Tuning the minimum direct gap of MgC2 (I4/mmm) by thickness of a film with (001) faces

For MgC2 (I4/mmm), we look for the thickness of a film with (001) faces that gives a minimum direct gap of 2.5 eV within 0.1 eV, using PBEsol calculations in GPAW. Before these calculations, we relax the crystal structures with PBE. The setup permits runs at 5.6, 8.4, 11.3 and 14.1 Å. No intermediate or further settings enter the calculation.

Starting at 8.4 Å, we find 2.9 eV. This is too high, and one run does not show which way to go, so we make a second run at 14.1 Å. It gives 2.5 eV. This is close enough to the target of 2.5 eV, and the protocol ends after two runs.